Goal: the strain along [001] under uniaxial stress at which the density of Fe2Ni5Pt (Pmm2) reaches 10.561 g/cm³, within 0.005 g/cm³. Calculations with PET-OMat-S in UPET answer this. The available settings are limited to 0, +1, +2 and +3 %.

At 0 %, the first run gives 10.627 g/cm³. It is known that stretching a crystal usually lowers its density. With the value too high, the next setting is +1 %, and it gives 10.595 g/cm³. A linear estimate from the last two runs puts the target near +2.1 %. We run at +2 %, the closest available setting, and get 10.561 g/cm³. This is close enough to the target, and the search ends after three runs.